Here the task is to find which biaxial strain in the (0001) plane gives ZnHgSeS (R3m) a mean nearest-neighbour distance of 2.449 Å, within 0.002 Å, and PBEsol calculations in VASP 6.6.1 do the work. We're limited here, because the only settings available for a run are 0, +1, +2 and +3 %.

Beginning at +3 %, the result is 2.466 Å. The value so far is too high, and since stretching a crystal usually moves its atoms apart, the next setting to try is +1 %, which gives 2.453 Å.

Following a straight line through the last two results lands us near +0.4 %. Running at the closest setting, 0 %, we get 2.442 Å. Here the search ends without a setting that works. The target of 2.449 Å lies between the results for 0 % and +1 %, which are neighbours among the available settings, but neither result is within the tolerance. The closer of the two is +1 %, with 2.453 Å, and a straight line between the two results would reach the target at about +0.6 %.